The target is a lattice parameter a of 11.000 Å for Ga3P2N (Cmc2_1), within 0.020 Å. The setting to vary is share of P replaced by As. Each run uses PBEsol in VASP. The settings at which a calculation may be performed are restricted to 0, 25, 50, 75 and 100 %.

A first calculation at 0 % gives 10.860 Å.

The first value was too low. It came from a setting at the end of the range. Every other setting lies on the same side. We try 25 % and get 10.936 Å.

A linear estimate puts the target near 46 %. The nearest setting available is 50 %. There the result is 11.013 Å.

The target is 11.000 Å, and this is within the tolerance. We stop here.